### A crystal with a set elastic constant C12 among crystals of space group P-4m2 that contain ruthenium

10 crystals of space group P-4m2 that contain ruthenium are candidates. Target elastic constant C12: 178.7 GPa, within 5.0 GPa. Each is calculated in turn with PET-OMat-S in UPET. Formation energy for each candidate, from earlier calculations:

```
candidate	formation energy (eV/atom)
Sc2Cu3Ru3C2	-0.087
Sc2Co3Ru3C2	-0.291
Y2FeRuSi2	-0.716
Co2Ni3Ru3	0.131
NiPd2RuGe2	-0.316
La2CuRuSb4	-0.627
FeCo3Ni3Ru	0.052
Lu2FeRuSi2	-0.706
Co3Ni3Ru2	0.155
FeNi3PtRu3	0.070
```

Earlier results for crystals of space group P-4m2 that contain ruthenium show that those with a higher formation energy mostly have a higher elastic constant C12. This guides the choice. Run 1 is FeNi3PtRu3, with elastic constant C12 at 171.7 GPa. The result is too low, so Co2Ni3Ru3 follows, its formation energy higher at 0.131 eV/atom. Result 182.0 GPa. This is the crystal sought, found after two runs.